Which of the cobalt-doped crystals that contain ruthenium has the wanted change in volume per atom

Among 11 cobalt-doped crystals that contain ruthenium, I look for one with a change in volume per atom of -0.751 %, within 0.080 %, calculating one candidate at a time with PET-OMat-S in UPET. The table below lists the distance to the site's neighbours of each candidate from earlier calculations.

```
candidate      crystal structure                                                               defect  mean distance to neighbours (Å)
Ti2Al2RhIrRu2               I4mm                                           Co-doped, cell of 32 atoms                            2.797
RuP4                         P-1                                           Co-doped, cell of 30 atoms                            2.322
PtRu                        R-3m   Co-doped, +1% biaxial strain in the (0001) plane, cell of 32 atoms                            2.735
NbRu3                     P4/mmm  Co-doped, −1.6% biaxial strain in the (001) plane, cell of 32 atoms                            2.703
Ba2LaRuO6                    P-1                                           Co-doped, cell of 40 atoms                            1.940
Ru                           fcc                                           Co-doped, cell of 27 atoms                            2.680
Hf3Ru2                    P6_3/m                                           Co-doped, cell of 30 atoms                            2.255
LiRuF6                       R-3                                           Co-doped, cell of 32 atoms                            1.789
IrRu5                        R32                                           Co-doped, cell of 24 atoms                            2.665
Sr2FeRuO6                  Fm-3m                                           Co-doped, cell of 40 atoms                            2.027
Al4CuRu                     I422                                           Co-doped, cell of 24 atoms                            2.504
```

I let earlier results for cobalt-doped crystals that contain ruthenium guide the choice. In those, the change in volume per atom is mostly larger where the distance to the site's neighbours is larger.

For Co-doped Hf3Ru2, the first candidate, the change in volume per atom comes out at -1.210 %.

Too low, so I move to a larger distance to the site's neighbours. Co-doped Al4CuRu has 2.504 Å and comes out at -2.307 %.

Co-doped Al4CuRu breaks the rule of thumb and lands further from the target. The distance to the site's neighbours is only part of it. Since the result lies below the target, I pick Co-doped Ti2Al2RhIrRu2, whose distance to the site's neighbours is larger at 2.797 Å. It gives -0.737 %.

This lies within the tolerance, so the search ends with this crystal after three runs.